The task is to find the biaxial strain in the (0001) plane at which ZnCdTe2 (R3m) has a mean nearest-neighbour distance of 2.669 Å, within 0.001 Å. The runs use PBEsol in VASP 6.6.1. Runs can be made only at -3, -2, -1 and 0 %. Settings in between cannot be run.

The search begins at 0 %, with a result of 2.677 Å. Because stretching a crystal usually moves its atoms apart and the current value is too high, the next setting to try is −2 %. This yields 2.661 Å. A straight line through the last two runs reaches the target at about −1.0 %. The nearest available setting is −1 %. It gives 2.668 Å. The tolerance is met. The search stops here.